Finding the share of S replaced by Se that gives Sb2S3 (single layer) a chosen formation energy

The aim is to find the share of S replaced by Se at which the formation energy of Sb2S3 (single layer) reaches -0.2607 eV/atom, within 0.0090 eV/atom. Calculations with LDA in VASP answer this. The search is restricted to 0, 16.7, 50, 83.3 and 100 %, since runs are possible at these settings alone.

The first run, at 16.7 %, gives -0.2786 eV/atom. The value falls short of the target. A second setting, 83.3 %, is tried to see how the result responds. It gives -0.2015 eV/atom. Since the results at 16.7 % and 83.3 % bracket the target, 50 % is chosen next. It yields -0.2321 eV/atom. No available setting gives a result within the tolerance. The target of -0.2607 eV/atom is bracketed by the neighbouring settings 16.7 % and 50 %. Of these, 16.7 % comes closest, with -0.2786 eV/atom. A straight line through the two results meets the target at roughly 30 %.

The complete set of runs is given below in the order of execution.

```
share replaced (%)  formation energy (eV/atom)
16.7                                   -0.2786
83.3                                   -0.2015
50                                     -0.2321
```